A maximum zone-centre phonon frequency without LO shift of 251 cm⁻¹, within 20 cm⁻¹, is wanted from one of 10 crystals with the zinc-blende structure. Calculations with r2SCAN in VASP test the candidates one after another.

Earlier calculations give the bulk modulus of each candidate:

| candidate | bulk modulus (GPa) |
|---|---|
| CdSe | 51.99 |
| BP | 170.24 |
| AlP | 90.91 |
| CdS | 61.25 |
| CuI | 44.23 |
| TiN | 214.70 |
| InN | 139.19 |
| GaP | 89.58 |
| BSb | 104.76 |
| CdO | 107.76 |

For crystals with the zinc-blende structure, earlier results show that a higher bulk modulus mostly goes with a higher maximum zone-centre phonon frequency without LO shift. This guides the choice.

1. AlP is tried first. Its maximum zone-centre phonon frequency without LO shift is 439 cm⁻¹.
2. That is too high. So we take a crystal with a lower bulk modulus: CuI, at 44.23 GPa. It gives 130 cm⁻¹.
3. A linear estimate from the last two points gives a bulk modulus of about 62.51 GPa. Of those left, CdS comes nearest, with 61.25 GPa. It gives 229 cm⁻¹.
4. Since the value is too low, the next candidate has a higher bulk modulus. That is GaP, with 89.58 GPa. Its result is 362 cm⁻¹.

No crystal was found. Judging by the results and the search rule, the wanted bulk modulus lies between 61.25 GPa and 89.58 GPa. Every untried candidate falls outside this window. The nearest value came from CdS, with 229 cm⁻¹.